### The band gap of ZnS (zinc blende) as a function of uniaxial strain along z: work so far

For ZnS (zinc blende), the task is to tune the uniaxial strain along z until the band gap is 2.67 eV, within 0.01 eV. Each setting is calculated with r2SCAN in the unnamed plane-wave code. The calculations can be done at 0, +0.5, +1, +1.5, +2, +2.5 and +3 % and at no other settings.

Our first calculation was done at 0 %. It gives 2.70 eV. The first run already used the setting at the end of the range, and its value came out too high. Only settings on one side remain, so the next run used +1.5 %, which gave 2.62 eV. A linear estimate from the two most recent runs gives about +0.56 %. The nearest available setting is +0.5 %, which yields 2.67 eV. This is within the tolerance. The search ends at +0.5 %, with 2.67 eV, after three runs in total.

All runs mentioned above appear in the table below, in the same order in which they were made.

| strain (%) | band gap (eV) |
|---|---|
| 0 | 2.70 |
| 1.5 | 2.62 |
| 0.5 | 2.67 |